Using r2SCAN in GPAW 26.7.0, we calculate the electron affinity of 9 films that contain oxygen one by one until one reaches 6.877 eV, within 0.200 eV. The following table collects the band gap of the candidates from earlier calculations.

```
candidate       crystal structure    film  band gap (eV)
Ag4WO4(110)                I4/mmm   9.9 Å          1.153
TiO2(001)                  P2_1/c   5.0 Å          3.198
Ba2CaMoO6(110)              Fm-3m   5.9 Å          2.834
TiSiO4(010)                  Cmmm   6.3 Å          1.883
Hf2N2O(101)                I4/mmm   3.7 Å          3.418
ZrHfO4(010)                    Pc  10.1 Å          3.926
GeO2(110)                   I-42d   9.0 Å          2.926
HfGeO4(100)                  Cmmm   9.7 Å          1.194
V2O5(010)                    Pmmn  17.4 Å          1.255
```

Earlier data on films that contain oxygen show a tendency that helps here. Those with a larger band gap mostly have a smaller electron affinity, and the next candidate is chosen accordingly.

The search starts with GeO2(110), which gives 5.552 eV.

Because this is too low, we try TiSiO4(010), which has a smaller band gap (1.883 eV), and obtain 6.158 eV.

That is too low, so the next candidate has a smaller band gap: HfGeO4(100), with 1.194 eV. It gives 6.818 eV.

With this result the search is complete, and this is the crystal that was looked for.